Screening crystals of space group R3m that contain nitrogen for a target mean nearest-neighbour distance

The target is a mean nearest-neighbour distance of 2.159 Å, within 0.020 Å. There are 14 crystals of space group R3m that contain nitrogen to choose from. Each is calculated in turn with PBE in VASP 6.6.1.

For each candidate, the known mean atomic mass is shown in the table.

```
candidate   mean atomic mass (u)
Al2GaInN4                  36.82
GaInN2                     53.14
Hf4VCN4                    83.29
AlGaAsN                    46.41
Ga7BiAs3N3                 68.84
Nb4CrCN4                   49.17
HfTi2Ta2N5                 70.62
LiNO3                      13.79
Y3Sc4N7                    38.90
Sc4GaN5                    31.96
Ge2SiN4                    32.77
Nb4WCN4                    62.35
Zr2Hf3C2N3                 78.40
AlInAsN                    57.68
```

For crystals of space group R3m that contain nitrogen, earlier results link the mean atomic mass and the mean nearest-neighbour distance. A higher mean atomic mass mostly means a larger mean nearest-neighbour distance. The choice of candidates follows this rule. First, Nb4WCN4 is calculated. The result is 2.181 Å. The value exceeds the target. AlInAsN, whose mean atomic mass is lower at 57.68 u, is calculated next. It gives 2.158 Å. The result is close enough to the target of 2.159 Å. This crystal is the answer, found after two runs.